# A target mean nearest-neighbour distance for NbN (WC type): search over the thickness of a film with (11-20) faces

The mean nearest-neighbour distance of NbN (WC type) is to be brought to 2.154 Å, within 0.002 Å. The required thickness of a film with (11-20) faces is found by runs with PET-MAD-S 1.6, done in UPET. The runs are limited to 4.4, 5.9, 7.4 and 8.9 Å.

First, 5.9 Å is tried. It gives 2.114 Å. Too low a value is obtained. One run does not show the direction. A second run is therefore made at 8.9 Å, with 2.155 Å. The target of 2.154 Å is met at 8.9 Å, with 2.155 Å. All together, two runs were needed.